For Al4C3 (R-3m), the question is which strain along [0001] under uniaxial stress gives a phonon-limited electron mobility at 300 K along the stress of 251.4 cm²/(V s), within 6.0 cm²/(V s). Calculations with PBEsol, run in Quantum ESPRESSO, are used to answer it. Mobilities combine HSE06 bands (VASP) with GGA electron–phonon couplings (Quantum ESPRESSO). Calculations are available only at the following settings: 0, +0.8, +1.6 and +2.4 %.

The search starts at 0 %, and the value there is 127.7 cm²/(V s).

Run one used an extreme setting and fell short of the target. With only one direction left to try, +0.8 % came next and gave 170.2 cm²/(V s).

A straight line through the last two runs reaches the target at about +2.33 %. The nearest available setting is +2.4 %, which gives 252.2 cm²/(V s).

Since this lies within the tolerance, the search is finished.